Finding a target density among crystals of space group R3m

This search goes through 10 crystals of space group R3m to find a density of 3.1 g/cm³, within 0.1 g/cm³. We calculate the density with PBE in the unnamed plane-wave code for one crystal at a time.

The known mean atomic mass of all candidates appears in the following table.

```
candidate    mean atomic mass (u)
LiSiGe                       35.9
K4ZnSbAs                     59.8
Na2Nb2Te3O3                  66.3
ScTlTeSe                    114.0
Al4SbAs2N                    49.2
Cd3Hg2SeS4                   94.6
TaNb2MoC3                    71.2
ZnPbTeSe                    119.8
Al5As3P2                     42.2
SiGe4SnN8                    39.2
```

To choose among the candidates, the search uses what earlier results show for crystals of space group R3m, namely that a higher mean atomic mass mostly comes with a higher density.

Starting with Na2Nb2Te3O3, we find a density of 5.1 g/cm³. Too high, so we pick a crystal with a lower mean atomic mass, namely SiGe4SnN8 at 39.2 u. It yields 6.2 g/cm³. SiGe4SnN8 does not follow the rule of thumb: its result lies further from the target, so more than the mean atomic mass matters. Since the value is too high, we choose LiSiGe, with a lower mean atomic mass of 35.9 u. The calculation gives 3.1 g/cm³. With this result, the search has found the crystal it needs.